### Films with (110) faces screened for a target ionisation energy

The question is this. Which of 10 films with (110) faces has an ionisation energy of 2.985 eV, within 0.100 eV? The ionisation energy is calculated for one candidate at a time, with r2SCAN in VASP.

Each candidate's band gap is available from earlier calculations. These values appear in the table that follows.

| candidate | crystal structure | film | band gap (eV) |
|---|---|---|---|
| Ge2N2O(110) | Cmc2_1 | 19.7 Å | 2.625 |
| KCl(110) | CsCl type | 7.9 Å | 5.002 |
| LiCl(110) | rock salt | 5.4 Å | 5.370 |
| C(110) | diamond | 3.8 Å, H-capped | 3.208 |
| GaCuS2(110) | I-42d | 7.5 Å | 1.785 |
| NbN(110) | I4_1md | 13.4 Å | 0.467 |
| InAgSe2(110) | I-42d | 4.3 Å | 2.235 |
| HgCdTe2(110) | Pmc2_1 | 8.0 Å | 1.335 |
| ZnS(110) | zinc blende | 5.7 Å | 2.865 |
| Cs3AlF6(110) | Fm-3m | 6.5 Å | 5.741 |

We draw on earlier results for films with (110) faces. In these, a larger band gap usually comes with a higher ionisation energy. The search is guided accordingly.

A first calculation, for Cs3AlF6(110), gives an ionisation energy of 6.559 eV. The value is too high. A smaller band gap is called for, so NbN(110) comes next (0.467 eV). The result is 2.950 eV. This crystal meets the requirement, and the search ends.